For AlGa4As3P2 (R3m), the minimum direct gap should reach 0.957 eV, within 0.010 eV. The task is to find the biaxial strain in the (0001) plane at which this happens. Each run is a PBE calculation in VASP. These calculations start from structures that had already been relaxed with PBEsol. Results can be computed for -2.25, -1.5, -0.75 and 0 %, but not for any other setting.

The first run, at -1.5 %, gives 1.057 eV. So far the value is too high. A single run cannot show the direction. The next run is at -0.75 %. It gives 0.999 eV. Following a straight line through the last two points, the target lies near -0.21 %. The next run is therefore at 0 %. It gives 0.933 eV. The target of 0.957 eV cannot be met with the available settings. It lies between the results of the neighbours -0.75 % and 0 %. Both results are outside the tolerance. The nearest is 0 %, at 0.933 eV. The target would be reached at about -0.27 % on a straight line between them.